# Selecting from crystals that contain aluminium a crystal of given bulk modulus

The question here is which of 11 crystals that contain aluminium has a bulk modulus of 73.9 GPa, within 5.0 GPa. The bulk modulus is calculated with PET-OMat-S in UPET, for one candidate at a time. As a starting point, the following table lists the formation energy for each candidate, as known from earlier calculations.

```json
[
  {"candidate": "CaAl2C2", "structure": "P-3m1", "formation energy (eV/atom)": -0.27},
  {"candidate": "Al4SbAs3", "structure": "Pm-3m", "formation energy (eV/atom)": -0.07},
  {"candidate": "Al2Ga3In3Sb8", "structure": "P3m1", "formation energy (eV/atom)": -0.11},
  {"candidate": "Y2AlGaPt8", "structure": "Cmmm", "formation energy (eV/atom)": -0.93},
  {"candidate": "Al3InAg4Te8", "structure": "C2", "formation energy (eV/atom)": -0.35},
  {"candidate": "Mn6AlAgC2", "structure": "P4/mmm", "formation energy (eV/atom)": -0.10},
  {"candidate": "Al3CuAg", "structure": "P3m1", "formation energy (eV/atom)": -0.06},
  {"candidate": "Al2Ga4As3P3", "structure": "P1", "formation energy (eV/atom)": -0.43},
  {"candidate": "Al2GaAsN2", "structure": "Imm2", "formation energy (eV/atom)": -0.70},
  {"candidate": "Al6Co2NiCuPt2", "structure": "Pmm2", "formation energy (eV/atom)": -0.66},
  {"candidate": "Ti2Al2CoNiRh2", "structure": "Cmmm", "formation energy (eV/atom)": -0.70}
]
```

Earlier results for crystals that contain aluminium show that those with a higher formation energy mostly have a lower bulk modulus. This guides the choice among the candidates. The first candidate is Ti2Al2CoNiRh2, whose bulk modulus comes out as 169.8 GPa. The value is above the target, and the next candidate is therefore Al4SbAs3, whose formation energy of -0.07 eV/atom is higher. Its result is 73.1 GPa. With this value inside the tolerance, the crystal in question has been found.